Search for YTaO4 (P2/c): at what pressure is the density equal to 7.242 g/cm³, within 0.020 g/cm³? Each run is a BLYP calculation in SIESTA 5.4.2. Runs are available only at 0, 2.5, 5 and 7.5 GPa.

First run: 7.5 GPa, giving 7.481 g/cm³. The value is too high, and pressure raises the density. So 2.5 GPa comes next. It gives 7.235 g/cm³. That is close enough to 7.242 g/cm³. Search done after two runs.